We have 14 crystals of space group C2/m. We look for one with a density of 6.34 g/cm³, within 0.10 g/cm³. Each candidate is calculated separately with r2SCAN, using VASP.

We start from the mean atomic mass, which is known for all candidates:

```
candidate	mean atomic mass (u)
Pb5Se3S2	133.7
Ge5Se3S2	66.4
In2Ge2O7	44.3
Al5Ag	40.5
Sn5Se3S2	89.5
Sn6Te5Se	119.1
GaBiTe3	132.3
LaSc6InN8	39.7
AlGa2Ag3O6	48.8
In2Pd3Bi2	138.1
ScAl2Ag3O6	43.2
Al3In5P8	56.4
GeSnBi2Sb2Te8	133.8
CdBiS2I	102.5
```

Among crystals of space group C2/m, a higher mean atomic mass mostly goes with a higher density. This is known from earlier results, and it guides our choice.

For Pb5Se3S2, the first candidate, we get 7.84 g/cm³. We are too high. A crystal with a lower mean atomic mass should help. CdBiS2I has 102.5 u and gives 6.18 g/cm³. The value is below the target. The next candidate should have a higher mean atomic mass. We take Sn6Te5Se, whose mean atomic mass is 119.1 u. The result is 6.29 g/cm³. This crystal is the one we were looking for.